The task is to find which of 12 crystals that contain zinc has a shear modulus of 24.2 GPa, within 2.0 GPa. The shear modulus is calculated for one candidate at a time with SevenNet-0 in SevenNet 0.13.0. Values of the mean nearest-neighbour distance, known from earlier calculations, are available for every candidate:

\begin{tabular}{lrr}
\hline
candidate & structure & mean nearest-neighbour distance (Å) \\
\hline
ZnCuSi & P-62m & 2.44 \\
MgZn2CdO4 & I-42m & 2.03 \\
Zn2Hg2Te3Se & Pmm2 & 2.67 \\
ZnCuO2 & P4/mmm & 2.12 \\
MgZnF4 & Cmmm & 2.03 \\
Zn4CuO5 & I-4m2 & 1.99 \\
HfZn2SnO6 & R3 & 2.03 \\
MgHfZnSe4 & C2/m & 2.53 \\
MgZnSe2 & Cm & 2.52 \\
MnZn4S5 & P6\_3mc & 2.36 \\
Mg3ZnCdO5 & P2/m & 2.15 \\
Zn2GaAgS4 & I-42m & 2.36 \\
\hline
\end{tabular}

The choice of candidate follows a trend from earlier results for crystals that contain zinc: where the mean nearest-neighbour distance is larger, the shear modulus is mostly lower.

The first run, for MgZnSe2, yields a shear modulus of 19.5 GPa. The result lies below the target. Next is ZnCuSi, whose mean nearest-neighbour distance of 2.44 Å is smaller, and the calculation gives 7.7 GPa. For ZnCuSi, the result moved the wrong way. The mean nearest-neighbour distance is therefore not the only factor, and the search continues. With the value too low, Mg3ZnCdO5 follows, with a smaller mean nearest-neighbour distance of 2.15 Å. It yields 60.8 GPa. The result lies above the target. Next is MnZn4S5, whose mean nearest-neighbour distance of 2.36 Å is larger, and the calculation gives 24.8 GPa. The value meets the target 24.2 GPa within the tolerance, so this crystal is the result of the search.